# Sifting through crystals that contain tin for a given mean nearest-neighbour distance

The search here runs through 13 crystals that contain tin, looking for a mean nearest-neighbour distance of 2.60 Å within 0.03 Å. Each candidate is calculated in turn with AM05, using SIESTA.

Each candidate comes with a known mean atomic mass, shown in the following table.

| candidate | structure | mean atomic mass (u) |
|---|---|---|
| Si7Sn9 | Cm | 79.1 |
| GeSnC12 | R3m | 24.0 |
| CuPd2Sn | Heusler | 98.8 |
| PdSn | Pnma | 112.6 |
| CuAgAu2Sn2 | Immm | 133.8 |
| Ca3SnS | Pm-3m | 54.2 |
| SnSb2Te2S2 | I-4m2 | 97.4 |
| MgZnSnO4 | Imma | 38.9 |
| Cu5Sn | R32 | 72.7 |
| Ag2AuSn | P-6m2 | 132.9 |
| HfSnO4 | Pnc2 | 60.2 |
| Ge3Sn | P-4m2 | 84.1 |
| Sr2ZrSnS2O4 | I4/m | 51.3 |

Guided by earlier results for crystals that contain tin, the search relies on the finding that those with a higher mean atomic mass mostly show a larger mean nearest-neighbour distance.

First up is SnSb2Te2S2, with a result of 2.84 Å.

Too high, then. Next is Cu5Sn, whose mean atomic mass of 72.7 u is lower, and it yields 2.58 Å.

This is the crystal the search was looking for, found after two runs.